For Mg7ZnO8 (P2/m), the aim is a band gap of 4.524 eV, within 0.040 eV, and the quantity to be varied is the biaxial strain in the (010) plane. The calculations were carried out at the r2SCAN level in VASP. Before these calculations, the structures were relaxed using PBE. Calculations are, however, available only at -3, -1.5, 0, +1.5 and +3 %, so the answer must be drawn from these settings alone.

The calculation at +1.5 % returns 4.173 eV. The result lies below the target, but one run cannot indicate the direction to move. A second run at −1.5 % gives 4.529 eV.

The target of 4.524 eV is thereby met to within the tolerance, and the search stops here. By interpolation, the setting that gives precisely 4.524 eV is about −1.46 %.